For In4Se3S3 (R32), the biaxial strain in the (10-10) plane is varied until the maximum zone-centre phonon frequency without LO shift comes to 283 cm⁻¹, within 1 cm⁻¹. The calculations use PBE in the unnamed plane-wave code. The available settings are -3.6, -2.4, -1.2 and 0 %, and runs at any other setting are not possible.

Run 1, at 0 %: 268 cm⁻¹. The value from the first run, taken at a range limit, is under the target. The search continues on the one open side with -1.2 %, which gives 275 cm⁻¹. A linear estimate from the last two runs puts the target near -2.6 %. The next run is at -2.4 %, the closest setting available, and gives 283 cm⁻¹. This is within the tolerance, and the search ends after three runs.